The question is at which strain along [0001] under uniaxial stress the volume per atom of Ge2PbC3 (P3m1) reaches 14.105 Å³, within 0.010 Å³. We answer it with PBEsol calculations in GPAW. Keep in mind that the calculations are available at -2.25, -1.5, -0.75 and 0 % and at no other settings.

Starting at 0 %, we obtain 14.273 Å³. The current value is too high, and stretching a crystal usually gives it more volume. This points to −0.75 % as the next setting. The run gives 14.200 Å³. The last two runs suggest, by a straight line, a setting of about −1.73 %. At −1.5 %, the closest available, the result is 14.134 Å³. The last change helped but fell short. Pushing on to −2.25 % yields 14.069 Å³. Neither −2.25 % nor −1.5 % gives a result within the tolerance, although the target of 14.105 Å³ falls between them and no setting lies in between. The nearer one is −1.5 %, with 14.134 Å³. Linear interpolation suggests the target would be reached at about −1.83 %.